## Finding the thickness of a film with (11-20) faces that gives GaInN2 (P3m1) a chosen mean nearest-neighbour distance

The mean nearest-neighbour distance of GaInN2 (P3m1) is to be brought to 1.9534 Å, within 0.0010 Å, by choosing the thickness of a film with (11-20) faces. PET-MAD-S 1.6+D3(BJ) calculations in UPET 0.3.1 are used. Runs can be made at 5, 6.7, 8.4 and 10.1 Å only.

The first run, at 10.1 Å, gives 1.9566 Å. A result that is too high at an extreme setting leaves settings on one side only. The search therefore continued with 6.7 Å. This run gave 1.9380 Å.

Since the target lies between the values at 6.7 Å and 10.1 Å, the next setting is 8.4 Å. It yields 1.9539 Å. The value is within the tolerance of the target, so the search stopped.